Here it is shown how one of 12 crystals that contain selenium can be found with a density within 0.1 g/cm³ of 7.0 g/cm³. Each calculation is made with PBE in the unnamed code and covers a single candidate. The table below gives the known mean atomic mass of all candidates.

```
candidate  structure  mean atomic mass (u)
Zr3PdSe4       Pm-3m                  87.0
NaWSe3          Cmmm                  88.7
CdHg3Se4       P-43m                 128.8
Ge2Sb3Se      I4/mmm                  98.3
Sc2GeSe         Pmmm                  60.4
ZnBe2Se3      P4/mmm                  53.4
GaBiSe4       P4/mmm                  99.1
IrSe       rock salt                 135.6
Zn5Se3S2       I-4m2                  62.8
SbSe2         I4/mmm                  93.2
ZrNbSe3        P-6m2                  84.2
Zn2BeSe3       I-4m2                  62.8
```

Among crystals that contain selenium, a higher mean atomic mass has mostly been found together with a higher density in earlier results. The search is guided by this rule. To begin with, the density of Zn5Se3S2 is calculated. It is 4.7 g/cm³. A higher mean atomic mass should bring the value up, so Zr3PdSe4 is chosen, with 87.0 u. Its result is 6.7 g/cm³. A linear estimate from the last two results gives a mean atomic mass of about 90.6 u for the target. Among those left, NaWSe3 is nearest with 88.7 u. It gives 6.9 g/cm³. Since the result is close enough to the target, 7.0 g/cm³, this crystal is taken as the answer.